Here I determine the pressure at which TiSi (Pnma) reaches a density of 4.485 g/cm³, within 0.020 g/cm³, by calculation with PBE in VASP 6.6.1. I can only carry out calculations at 0, 5, 10 and 20 GPa and at no other setting.

The first run, at 0 GPa, gives 4.230 g/cm³. With the value too low, I use the fact that pressure raises the density and pick 10 GPa next. This gives 4.495 g/cm³. This is within the tolerance, so the search ends here after two runs. Interpolating between the runs, I would expect exactly 4.485 g/cm³ at about 9.62 GPa.